The aim is to find the biaxial strain in the (111) plane that brings the strain normal to the plane of Y2Ti2O7 (Fd-3m) to -0.6 % within 0.1 %. We calculate this with PET-MAD-S 1.6 in UPET. We compute this quantity only at -1.6, -0.8, +0.8 and +1.6 %.

A first calculation at +1.6 % gives -1.2 %. Because a crystal that is stretched in a plane usually gets thinner across it and the present value is too low, we choose -0.8 % as the next setting. It gives 0.6 %.

Drawing a straight line through the two latest results places the target at about +0.80 %. At the nearest setting, +0.8 %, we find -0.6 %. The result meets the tolerance, and no further runs are needed.